Which of 13 crystals of three elements has a density of 8.19 g/cm³ within 0.40 g/cm³? To answer this, the density was calculated candidate by candidate using PET-OMat-S in UPET 0.3.1. The candidates and their known values of mean atomic mass are given in the table below.

```
candidate  structure  mean atomic mass (u)
Co2TeC        Pmn2_1                  64.4
ScAlAs2          R3m                  55.4
Ge3Se2S         Immm                  68.0
CoNiCu2         Imm2                  61.2
CrAl3O6           R3                  22.9
Al8SbP7           Cm                  34.7
Fe2Co2Au3       I4mm                 117.2
TlGeI3           R3m                 131.5
Zn3Ag3Ge2       Pmm2                  83.1
ScInN2          Cmmm                  46.9
MgCu4O5        I-4m2                  35.8
Mn2HgSi       P4/mmm                  84.6
TaNbPt6       P4/mmm                 180.5
```

Within crystals of three elements, earlier results link a higher mean atomic mass to a higher density in most cases. The candidates were chosen on this basis. The search starts with Al8SbP7, which gives 2.63 g/cm³. Too low. Moving to a higher mean atomic mass, the next candidate is Mn2HgSi (84.6 u), which yields 9.88 g/cm³. Linear estimate: a mean atomic mass of about 73.0 u. Nearest remaining candidate: Ge3Se2S, with 68.0 u. Result: 5.16 g/cm³. From a straight line through the previous two results, the target corresponds to a mean atomic mass of about 78.7 u. Zn3Ag3Ge2, at 83.1 u, is nearest among those left. Its result is 8.03 g/cm³. This crystal is the one sought, and the search ends after four runs.